Using PBE in VASP, we calculate the maximum zone-centre phonon frequency without LO shift of 10 crystals of space group Imm2 one at a time until one reaches 277 cm⁻¹, within 6 cm⁻¹.

For each candidate, the table below lists the bulk modulus obtained in earlier calculations.

```
candidate	bulk modulus (GPa)
Zn5TeSe3S	55.74
MgCd2Te2S	39.98
TaVP2	184.58
Al2GaAsN2	124.34
Al4GaAs2P3	75.13
AlGa2As2P	68.24
AlGa2AsP2	73.05
ZnCdHgTe3	37.27
AlGa4Sb5	44.85
Al3SbAs2	60.27
```

Within crystals of space group Imm2, earlier results link a higher bulk modulus to a higher maximum zone-centre phonon frequency without LO shift in most cases, which offers a guide for the search.

1. The first candidate is Al4GaAs2P3, and its maximum zone-centre phonon frequency without LO shift comes out as 426 cm⁻¹.
2. Since the value is too high, we move to a crystal with a lower bulk modulus, namely ZnCdHgTe3 at 37.27 GPa. Its result is 164 cm⁻¹.
3. Drawing a straight line through the two most recent results, the target corresponds to a bulk modulus of roughly 53.60 GPa. Of the candidates left, Zn5TeSe3S (55.74 GPa) is nearest, and its result is 277 cm⁻¹.

Since this result falls within the tolerance, this is the crystal that was sought, found after three runs.